Target: mean nearest-neighbour distance of LiNbSe3 (R-3c) equal to 2.5095 Å, tolerance 0.0030 Å. Variable: pressure. Method: PBEsol. Program: VASP. Runs are available only at the following settings: 0, 1, 2 and 4 GPa.

At 2 GPa, the calculated value is 2.4917 Å.

The current result is too low. It is known that pressure usually brings the atoms closer together. Accordingly, 0 GPa is chosen next. Result: 2.5272 Å.

From a linear estimate the target lies at about 1.0 GPa. At 1 GPa, the nearest available setting, the value is 2.5089 Å.

The result agrees with the target of 2.5095 Å within the tolerance. The search is complete after three runs.

The table records each run in the sequence in which it was performed.

<table>
<tr><th>pressure (GPa)</th><th>mean nearest-neighbour distance (Å)</th></tr>
<tr><td>2</td><td>2.4917</td></tr>
<tr><td>0</td><td>2.5272</td></tr>
<tr><td>1</td><td>2.5089</td></tr>
</table>